Calculations in VASP 6.6.1 with PBE+D3(BJ) are used here. They should find the biaxial strain in the (001) plane at which W4Se3S5 (Pm) reaches an effective hole mass of 0.720 mₑ, within 0.005 mₑ. Only a limited set of settings is available. It consists of -1, -0.5, 0, +0.5 and +1 %.

The first run, at 0 %, gives 0.708 mₑ. Too low, then. With one run, the direction is not yet clear. We try +0.5 % next and get 0.686 mₑ.

Draw a straight line through the last two results. It hits the target at about -0.27 %. We run the nearest setting, -0.5 %, and get 0.731 mₑ. Between -0.5 % and 0 % lies the target, 0.720 mₑ. These two settings are neighbours. Yet neither result is within the tolerance. The nearer one is -0.5 %, giving 0.731 mₑ. Drawing a straight line between them, the target is reached at about -0.26 %.